### Picking a crystal by its minimum direct gap among crystals that contain magnesium

Take 11 crystals that contain magnesium. We're looking for a minimum direct gap of 3.364 eV, to within 0.090 eV. We compute one candidate at a time, with r2SCAN in VASP. Before these runs, the structures had already been relaxed, using PBEsol.

First, the mean atomic mass. We already have it for all of them:

```
candidate	mean atomic mass (u)
Mg2Zn3O5 (I-4m2)	32
MgPb2Se2S (Cmc2_1)	105
LaMgScO4 (I4mm)	39
Mg4Ga2O7 (P6_3/mmc)	27
Mg2TiSiO6 (R3)	22
Mg4Ta2S9 (P-3c1)	50
MgZnSe2 (Pmn2_1)	62
MgZnO2 (I-42d)	30
Mg2ZnCdS4 (Cm)	44
MgSnO3 (R-3)	38
MgZn3O4 (Pmm2)	36
```

Here is a useful trend. Among crystals that contain magnesium, when the mean atomic mass is higher, the minimum direct gap is mostly smaller. Earlier results show this. We follow it. We start with MgSnO3. Its minimum direct gap comes out at 3.703 eV. Above target. Next is Mg2ZnCdS4, whose mean atomic mass is higher, at 44 u. We get 2.744 eV. A linear estimate from the last two results says: mean atomic mass near 40 u. The nearest candidate left is LaMgScO4, with 39 u. Result: 3.389 eV. That is close enough to 3.364 eV. We are done after three runs.